AlP (zinc blende): finding the pressure that gives a chosen band gap

I looked for the pressure at which AlP (zinc blende) has a band gap of 1.33 eV, allowing 0.01 eV either way, and used PBEsol in VASP for every run. The available settings are 0, 1.5, 3 and 6 GPa. No runs are possible between or beyond these values.

I began with a run at 0 GPa and got 1.45 eV. The first run, made at the limit of the available settings, produced a value that was too high. All remaining candidates therefore lay on one side of it, and of these I took 1.5 GPa, which gave 1.42 eV. A linear estimate from the last two runs points to about 6.0 GPa. I used 6 GPa, the closest available setting, and it gave 1.33 eV. Since this lies within the tolerance, no further runs were needed. The search took three runs in total.